I wanted to find the strain along [0001] under uniaxial stress at which Al3CoAu (P3m1) had a transverse strain of 0.30 %, to within 0.06 %, and ran MACE-MPA-0 calculations in MACE to find it. Runs were possible at -2, -1, +1 and +2 % and at no other settings.

I started at +2 %, which gave -0.61 %. Since a crystal that is stretched in one direction usually shrinks across it and the current value was too low, the next run went to +1 %. That run gave -0.31 %.

From a linear estimate based on the last two runs, the target lay at about -1.0 %. I used -1 %, the nearest setting available, and got 0.31 %. That was within the tolerance of the target, so the search stopped there.